This search looks for the share of N replaced by C that brings the maximum gap near the Fermi level of Sc3In2N5 (C2/m) to 1.17 eV within 0.02 eV. All runs use PBE in VASP. Structures used here come from an earlier relaxation with PBEsol. Runs are possible at 0, 6.67, 10 and 20 % only, so the answer has to be one of these settings.

A first run is made at 0 % and gives 1.42 eV. Starting at the edge of the range produced a result that was too high. The search therefore continues on the one remaining side with 6.67 %, for which the calculation gives 1.24 eV. The last two runs, joined by a straight line, point to about 9.3 %. The run is made at 10 %, the nearest available setting, with a result of 1.18 eV. With this value inside the tolerance, the search stops after three runs.

All runs described above are listed below in the order in which they were made.

| share replaced (%) | max. gap near the Fermi level (eV) |
|---|---|
| 0 | 1.42 |
| 6.67 | 1.24 |
| 10 | 1.18 |